**Lattice parameter a among crystals of space group R-3m that contain nitrogen**

We search 9 crystals of space group R-3m that contain nitrogen for a lattice parameter a of 3.451 Å, within 0.010 Å, calculating one candidate at a time with PW91 in SIESTA 5.4.2.

The mean atomic mass of each candidate is already known and is listed below.

\begin{tabular}{lr}
\hline
candidate & mean atomic mass (u) \\
\hline
In2TeN & 92.8 \\
HfNbN2 & 74.9 \\
ZrNbN2 & 53.0 \\
Y2Al5InN8 & 33.7 \\
Y2Al3In3N8 & 44.7 \\
ZrRuN2 & 55.1 \\
YInN2 & 57.9 \\
YGaN2 & 46.7 \\
YAlN2 & 36.0 \\
\hline
\end{tabular}

Among crystals of space group R-3m that contain nitrogen, a higher mean atomic mass has mostly gone with a larger lattice parameter a in earlier results, and the search uses this as a guide.

For the first candidate, ZrRuN2, the lattice parameter a comes out as 3.325 Å. The result falls short of the target. The next candidate therefore has a higher mean atomic mass: YInN2 (57.9 u), which gives 3.454 Å. The crystal matches the target value 3.451 Å within the tolerance, which ends the search.